We search for the pressure that brings the volume per atom of Sr2MoO4 (I4/mmm) to 13.094 Å³ ± 0.030 Å³. All runs use PET-OMAD-S in UPET. Only the settings 0, 2, 4 and 8 GPa can be used.

The first run, at 0 GPa, gives 13.745 Å³.

The current result is too high. It is known that pressure lowers the volume per atom. This points to 2 GPa, which gives 13.562 Å³.

Drawing a straight line through the last two results gives about 7.1 GPa. At 8 GPa, the nearest setting, the result is 13.083 Å³.

The result meets the target of 13.094 Å³ within the tolerance. The search ends after three runs.